Which of 10 crystals that contain sulfur has a maximum atomic spin moment of 0.66 μB, within 0.05 μB? We calculate the maximum atomic spin moment one candidate at a time with LDA in SIESTA. We took structures that had already been relaxed with PBE+D3(BJ).

For each candidate, the density of states near the Fermi level from earlier calculations is as follows.

```
candidate  structure  DOS within 0.2 eV of the Fermi level (states/eV per atom)
Hf2VSe2S4         Cm                                                        0.5
NbReSe2S2       P3m1                                                        0.8
VSnTe2S2       P-6m2                                                        0.4
HfVSe3S         P3m1                                                        0.4
TiReSeS3        P3m1                                                        0.6
VSnSe2S2          Pm                                                        0.5
TiReS4         P-6m2                                                        0.7
VMoTe2S2       P-6m2                                                        0.7
VWTeS3          P3m1                                                        0.5
VPtSe2S2        P2/m                                                        0.5
```

Among crystals that contain sulfur, a higher density of states near the Fermi level has mostly gone with a smaller maximum atomic spin moment in earlier results. We use that to guide the choice.

First up is NbReSe2S2, with a maximum atomic spin moment of 0.00 μB. Below the target. TiReSeS3 has a lower density of states near the Fermi level, 0.6 states/eV per atom, and gives 0.01 μB. Too low a value calls for a lower density of states near the Fermi level. The candidate HfVSe3S, with 0.4 states/eV per atom, is calculated next and gives 1.13 μB. The result is too high, so the next density of states near the Fermi level should be higher. VSnSe2S2 has 0.5 states/eV per atom. It gives 0.63 μB. So this is the one, and no further candidates need checking.